**Screening crystals that contain aluminium by band gap**

Which of 13 crystals that contain aluminium gives a band gap of 1.327 eV? We accept results within 0.100 eV. Calculations use PBE+D4 in VASP, one candidate at a time.

The mean nearest-neighbour distance of every candidate is already known from earlier calculations. Here they are.

| candidate | structure | mean nearest-neighbour distance (Å) |
|---|---|---|
| LaAlO3 | cubic perovskite | 2.05 |
| Li2ZnAl | Pmma | 2.63 |
| AlInAs2 | P-4m2 | 2.51 |
| AlGa2As3 | P3m1 | 2.45 |
| LaAl2BiO6 | R32 | 2.01 |
| Al2AsP | P3m1 | 2.39 |
| AlBAs2 | P-3m1 | 2.17 |
| GaAlAs2 | Pmc2_1 | 2.45 |
| AlGaIn2O6 | P-6m2 | 1.97 |
| AlGa2Sb3 | P3m1 | 2.65 |
| AlP | zinc blende | 2.36 |
| Al5CuS8 | F-43m | 2.29 |
| AlSb | wurtzite | 2.66 |

Earlier results for crystals that contain aluminium show a trend. Those with a larger mean nearest-neighbour distance mostly have a smaller band gap. We use this to guide the choice.

Candidate 1 is Li2ZnAl. It gives 0.000 eV. Since the value is too low, we look for a smaller mean nearest-neighbour distance. Al5CuS8 has 2.29 Å. It gives 1.512 eV. The last two results suggest, by a straight line, a mean nearest-neighbour distance of about 2.33 Å. Among those left, AlP is nearest with 2.36 Å. It yields 1.569 eV. Against expectation, AlP lands further from the target. Other factors besides the mean nearest-neighbour distance play a role. Since the value is too high, we look for a larger mean nearest-neighbour distance. Al2AsP has 2.39 Å. It gives 1.290 eV. This crystal meets the target of 1.327 eV within the tolerance. We stop here, after four runs.